## V5SiB2 (I4/mcm): setting mean nearest-neighbour distance by strain along [110] under uniaxial stress

Goal: find the strain along [110] under uniaxial stress at which the mean nearest-neighbour distance of V5SiB2 (I4/mcm) reaches 2.1766 Å, within 0.0007 Å. Calculations with PBEsol in GPAW 26.7.0. We can compute at 0, +1, +2 and +3 %, and at no setting in between.

Run 1: 0 %, result 2.1720 Å. Current result: too low. Because stretching a crystal usually moves its atoms apart, +1 % is the setting to try next. The run gives 2.1752 Å. Continuing past the last setting, +2 % gives 2.1785 Å. The target of 2.1766 Å is bracketed by the neighbouring settings +1 % and +2 %, yet both results miss the tolerance. The nearer one is +1 %, giving 2.1752 Å. A straight line between them reaches 2.1766 Å at about +1.4 %. No available setting meets the target.